## Matching a target degree of spin polarisation near the Fermi level within a set of crystals that contain molybdenum

The question here is which of 15 crystals that contain molybdenum has a degree of spin polarisation near the Fermi level of 24.83 %, within 3.00 %, where the degree of spin polarisation near the Fermi level is calculated with r2SCAN in VASP one candidate at a time. Before these calculations, all structures were relaxed with PBE.

The following table lists the mean atomic mass of all candidates, which is already available.

\begin{tabular}{lrr}
\hline
candidate & structure & mean atomic mass (u) \\
\hline
TiCo2Mo & Heusler & 65 \\
CoMo & R-3m & 77 \\
FeMoB2 & I4\_1md & 43 \\
MoSnO4 & Cmmm & 46 \\
FeMo2 & Fmmm & 83 \\
CoMo2 & fluorite & 84 \\
Fe3Mo3GeSn & Pm & 81 \\
Co2Mo & cubic Laves & 71 \\
MoGeO4 & Cmmm & 39 \\
WMoO5 & Amm2 & 51 \\
CoIrMo6 & Pm-3 & 103 \\
TiMoPb2O6 & Fm-3m & 65 \\
FeNi2Mo & P4/mmm & 67 \\
FeMoBiP & Pm & 98 \\
Fe2MoB4 & Immm & 36 \\
\hline
\end{tabular}

The choice is guided by a pattern seen in earlier results for crystals that contain molybdenum: a higher mean atomic mass mostly comes with a lower degree of spin polarisation near the Fermi level.

For MoSnO4, the first candidate, the calculation yields 99.58 %. The target lies below this value. The next crystal should have a higher mean atomic mass, and FeMoBiP, at 98 u, is chosen. Its result is 10.85 %. A straight line through the last two results puts the target at a mean atomic mass of about 90 u. Of the remaining candidates, CoMo2 comes nearest with 84 u, and it gives 14.81 %. Drawing a straight line through the two latest results suggests a mean atomic mass of roughly 49 u. The closest remaining crystal is WMoO5, at 51 u, which yields 24.10 %. That matches the target of 24.83 % closely enough, and this crystal is the one the search was after.